I was looking for one among 11 crystals that contain gallium with a mean nearest-neighbour distance of 2.474 Å, to within 0.030 Å. Each candidate was calculated in turn in UPET using PET-OMAD-S.

Here is the mean atomic mass for each candidate, which was known beforehand.

\begin{tabular}{lr}
\hline
candidate & mean atomic mass (u) \\
\hline
GaTlTeSe (P4mm) & 120.2 \\
Al3Ga3InP7 (Cm) & 44.4 \\
Ba2GaPO6 (Pmm2) & 47.1 \\
Ga2PN (Cm) & 46.1 \\
YSc2GaN4 (C2/m) & 38.1 \\
Al5GaAs6 (Cm) & 54.5 \\
AlGa2BAs4 (P3m1) & 59.6 \\
GaInN2 (Pmc2\_1) & 53.1 \\
AlGa3AsN3 (Pm) & 44.1 \\
Ga5P4N (Imm2) & 48.7 \\
Y6GaPbBC (P4mm) & 83.3 \\
\hline
\end{tabular}

For crystals that contain gallium, a higher mean atomic mass had mostly gone with a larger mean nearest-neighbour distance in earlier results. I chose candidates with that in mind. The search began with YSc2GaN4, for which I got 2.210 Å. The result was below the target, so the next candidate needed a higher mean atomic mass. I chose Al5GaAs6 (54.5 u), which gave 2.455 Å. The result was within the tolerance, so the search among the crystals ended here after two runs.